Target: an effective hole mass of 1.081 mₑ, within 0.040 mₑ. Candidates: 10 crystals of space group R3m. Method: r2SCAN in the unnamed plane-wave code, one candidate per run. The band gap of the candidates, from earlier calculations, is listed below.

| candidate | band gap (eV) |
|---|---|
| ScInCdO4 | 1.7 |
| AlIn4N5 | 0.3 |
| Zn2Cd3Se2S3 | 1.2 |
| AlIn4As5 | 0.4 |
| ZrHf2TiO8 | 2.3 |
| ZrHf2GeO8 | 2.8 |
| Cu4Se3C4SN4 | 2.3 |
| Sc3GaInN5 | 1.5 |
| Zn3Cd2Te3Se2 | 0.7 |
| MgInAsSe | 1.0 |

For crystals of space group R3m, band gap and effective hole mass mostly rise together in earlier results. A larger band gap therefore suggests a larger effective hole mass.

We start with ZrHf2TiO8. It gives 0.745 mₑ. Since this is too low, a crystal with a larger band gap is taken next: ZrHf2GeO8, with a band gap of 2.8 eV, which gives 1.098 mₑ. The result is close enough to 1.081 mₑ, so this is the crystal looked for.